Among 16 crystals of four elements, we seek one with an effective electron mass of 0.60 mₑ (within 0.03 mₑ). Candidates are calculated singly, with PBE in SIESTA 5.4.2, until one meets this. Earlier calculations give the band gap for every candidate, as set out in the following table.

| candidate | band gap (eV) |
|---|---|
| ScAlIn2O6 (R3) | 2.256 |
| MgZn2CdSe4 (Pm) | 1.347 |
| Al5Ga2As5P2 (R3m) | 1.222 |
| Ba3CaMn4O12 (P-3m1) | 0.565 |
| Sc2Ga3InN6 (Cm) | 1.145 |
| Cs4In3TlI8 (P-3m1) | 2.523 |
| Ba3SrIn4O10 (P1) | 0.970 |
| TaAl2SbO8 (Cm) | 2.095 |
| YSc2Ga3N6 (Cm) | 0.950 |
| Na3LiNb4O12 (R3) | 3.945 |
| Sr2ZrHfO6 (Amm2) | 3.478 |
| HfSi2SnO8 (P-4) | 3.635 |
| Mg4SiSnO8 (P2/m) | 3.135 |
| LiPbBO4 (I-4) | 1.152 |
| Ba2SrHf3O9 (P4/mmm) | 3.535 |
| K4ZnBiAs (R3m) | 0.514 |

Earlier results for crystals of four elements show that those with a larger band gap mostly have a larger effective electron mass. This guides the choice of the next candidate.

1. The first candidate is TaAl2SbO8, whose effective electron mass comes out as 0.55 mₑ.
2. Since the value falls short of the target, the next candidate should have a larger band gap. This is ScAlIn2O6, at 2.256 eV, which yields 0.31 mₑ.
3. The result for ScAlIn2O6 moved away from the target, against the rule of thumb, so band gap is not all that counts. The search goes on. As the result lies below the target, the next choice is Mg4SiSnO8, with a larger band gap of 3.135 eV. It gives 0.33 mₑ.
4. The result is below the target. We therefore move to a larger band gap and take Na3LiNb4O12 (3.945 eV), which gives 2.25 mₑ.
5. The last two results, taken on a straight line, point to a band gap of about 3.249 eV. We therefore take Sr2ZrHfO6, whose band gap of 3.478 eV is nearest, and obtain 0.58 mₑ.

This crystal is therefore the one we were looking for, and no further candidates need checking.